This section describes how I searched for the biaxial strain in the (001) plane at which the density of CdO (rock salt) equals 8.14 g/cm³ within 0.02 g/cm³, with calculations at the rev-vdW-DF2 level in VASP 6.6.1. Only -2, -1, 0, +1 and +2 % can be used as settings.

The first run, at +1 %, gives 7.91 g/cm³.
I found the value to be too low. As stretching a crystal usually lowers its density, the next setting to try was 0 %, and it gave 7.99 g/cm³.
A linear estimate from the last two points gives about −1.9 %, so I chose the nearest available setting, −2 %. This yields 8.15 g/cm³.
That is close enough to the target of 8.14 g/cm³, and no further runs were needed.

All runs discussed above are listed in the table that follows, from first to last.

| strain (%) | density (g/cm³) |
|---|---|
| 1 | 7.91 |
| 0 | 7.99 |
| −2 | 8.15 |